Tuning WS2 (P6_3/mmc) to a wanted mean nearest-neighbour distance by varying the pressure

We want the pressure at which WS2 (P6_3/mmc) has a mean nearest-neighbour distance of 2.4082 Å, give or take 0.0005 Å. The runs below use GFN1-xTB in tblite. You can't pick an arbitrary value here. Runs are possible only at 0, 1, 2 and 3 GPa.

A first calculation at 0 GPa comes out at 2.4171 Å. At this point the result is too high. The physics helps here: pressure usually brings the atoms closer together. So 2 GPa is the sensible next step, and it returns 2.4109 Å. Fitting a straight line to the last two runs suggests 2.9 GPa. The closest setting on offer is 3 GPa, and the result is 2.4080 Å. The result is within the tolerance around the target, which ends the search after three runs.